In this example we ask at which share of Ba replaced by Sr the volume per atom of BaSnO3 (cubic perovskite) reaches 13.68 Å³, within 0.03 Å³. We answer the question with calculations using rigid-ion Morse in LAMMPS. In the present case, a calculation can be run at 0, 33.3, 66.7 and 100 % only.

A first calculation is made at 33.3 %. The result is 13.85 Å³. This is too high. Since a single run does not tell us in which direction to go, we make a second run at 100 %, which gives 13.46 Å³.

Assuming a straight line through the two most recent points, we expect the target at about 62 %. The run at 66.7 %, the nearest available setting, gives 13.66 Å³. This lies within the tolerance, and we stop the search at this point.